Our target is a mean nearest-neighbour distance of 2.4864 Å for Pd6SiGe2 (P-6), with a tolerance of 0.0030 Å. The quantity to vary is the biaxial strain in the (0001) plane. Calculations are done with PET-MAD-S 1.6 in UPET. Runs are possible only at the settings -3.6, -2.4, -1.2 and 0 %.

We begin at 0 %. The result is 2.5016 Å. We have a value that is too high. It is known that stretching a crystal usually moves its atoms apart. That points the search toward -2.4 %. With -2.4 % we obtain 2.4675 Å. A straight line through the last two runs reaches the target at about -1.1 %. The nearest available setting is -1.2 %. It gives 2.4879 Å. The result agrees with the target 2.4864 Å within the tolerance. We stop after three runs.